Objective: one of 9 crystals that contain aluminium with a Young's modulus of 75.55 GPa, to within 7.00 GPa. Method: MACE-MPA-0+D3(BJ) in MACE, one candidate per run.

The mean nearest-neighbour distance of the candidates, known from previous calculations, is listed below.

| candidate | mean nearest-neighbour distance (Å) |
|---|---|
| YSc2Al2N5 (R3m) | 2.17 |
| Al2GaB2As5 (Imm2) | 2.28 |
| YAlGa2O6 (R3) | 1.95 |
| Al4GaP5 (Imm2) | 2.36 |
| Al3As2P (Imm2) | 2.39 |
| AlGa3In2N6 (Cm) | 1.96 |
| LiAlCd2Te4 (I-42m) | 2.69 |
| AlIn2AsP2 (P3m1) | 2.49 |
| LaAlTe3 (P3m1) | 2.81 |

For crystals that contain aluminium, a lower Young's modulus is mostly found together with a larger mean nearest-neighbour distance, according to earlier results. Candidates are chosen accordingly.

The first candidate, LiAlCd2Te4, gives a Young's modulus of 31.46 GPa.

The result is too low. Next is a crystal with a smaller mean nearest-neighbour distance: Al3As2P, with 2.39 Å. It gives 100.57 GPa.

The last two points, taken as linear, give a mean nearest-neighbour distance of about 2.50 Å for the target. The nearest remaining candidate, AlIn2AsP2 with 2.49 Å, gives 78.82 GPa.

With this result, the crystal matching the target of 75.55 GPa is found.